Task: among 10 crystals that contain yttrium, find one with a volume per atom of 15.6 Å³ ± 0.4 Å³. Candidates are calculated one by one with r2SCAN in VASP 6.6.1.

For every candidate the mean atomic mass is known beforehand. It is given below.

| candidate | structure | mean atomic mass (u) |
|---|---|---|
| YTi2AuO6 | Pmn2_1 | 48 |
| LaYMgO4 | Aem2 | 45 |
| YSc3ZrHfO10 | Cm | 41 |
| Y3In2BN6 | P4mm | 49 |
| YP | rock salt | 60 |
| YCr2B6 | Immm | 29 |
| Y4Sb2AsP | P2/m | 88 |
| Y3Sc3FeSbP | Pm | 68 |
| Y2HfO5 | Cmcm | 55 |
| Y4Zr3HfO14 | R-3m | 47 |

Previous results show that, for crystals that contain yttrium, the mean atomic masses and volumes per atom mostly rise together: a higher mean atomic mass goes with a larger volume per atom. The choice was made accordingly. The search begins with Y4Zr3HfO14, which gives 13.1 Å³. Since the result is too low, Y2HfO5 follows, its mean atomic mass being higher at 55 u. It gives 15.4 Å³. This crystal is the one sought, and the search ends here.